Among 14 crystals of space group R-3m, the one with a c-axis Drude plasma energy of 5.11 eV is to be found, to within 0.10 eV. The candidates are calculated one at a time in VASP with PBE. The table below gives the Fermi velocity for each candidate, as obtained in earlier calculations.

\begin{tabular}{lr}
\hline
candidate & mean Fermi velocity (×10⁵ m/s) \\
\hline
Ni2PdPt & 2.857 \\
Co2RhIr & 3.371 \\
Al3Cu & 10.197 \\
HfTaC2 & 7.379 \\
TiTaC2 & 6.621 \\
TiTaB2 & 6.531 \\
Co2NiIr & 2.699 \\
In2Ag & 10.841 \\
Al2AsP & 7.107 \\
IrMo & 6.229 \\
Co2NiRh & 2.885 \\
Co2PtRh & 3.273 \\
ZrVSi2 & 2.905 \\
FePd & 3.695 \\
\hline
\end{tabular}

The choice of candidates can be guided by earlier results for crystals of space group R-3m. In those, the c-axis Drude plasma energy was mostly higher when the Fermi velocity was higher.

1. The calculation is first made for Co2RhIr, giving 6.45 eV.
2. The result lies above the target. For this reason Co2NiIr is taken next, as its Fermi velocity is lower (2.699 ×10⁵ m/s). A value of 5.09 eV is obtained.

The target, 5.11 eV, is met within the tolerance, so the search ends with this crystal after two runs.